### Screening of crystals that contain ruthenium for a set density of states near the Fermi level

Here, 12 crystals that contain ruthenium are candidates, and the task is to find one whose density of states near the Fermi level is 0.58 states/eV per atom, within 0.03 states/eV per atom. Density of states near the Fermi level is calculated for each in turn with vdW-DF-C09 in SIESTA. Before these calculations, all structures were relaxed with PBE.

The table lists the mean atomic mass of each candidate, which is already known.

\begin{tabular}{lr}
\hline
candidate & mean atomic mass (u) \\
\hline
RuWN (P4/nmm) & 100 \\
CoNiRuSi6 (P3m1) & 43 \\
Rb2RuF6 (P-3m1) & 43 \\
Co2Ru (CdI2 type) & 73 \\
TiRu2BiO6 (R3) & 55 \\
Sr2RuSnO6 (I4/m) & 49 \\
CoRu7 (Pmmm) & 96 \\
NbRuO4 (Cmmm) & 43 \\
GaRu (CsCl type) & 85 \\
Sr2RuO4 (I4/mmm) & 49 \\
VRuSi (P-62m) & 60 \\
Al4CuRu (I422) & 45 \\
\hline
\end{tabular}

For crystals that contain ruthenium, earlier results indicate that the density of states near the Fermi level is mostly higher where the mean atomic mass is higher, which informs the choice of candidate.

For the first candidate, Al4CuRu, the result is 0.51 states/eV per atom. Too low. Next comes Sr2RuSnO6, whose mean atomic mass is higher at 49 u, and it gives 0.45 states/eV per atom. The result for Sr2RuSnO6 moved away from the target, against the rule of thumb, so mean atomic mass is not all that counts. The search goes on. Since the result is too low, TiRu2BiO6 is chosen for its higher mean atomic mass (55 u). It gives 0.56 states/eV per atom. The search is complete, since this crystal's result is within the tolerance.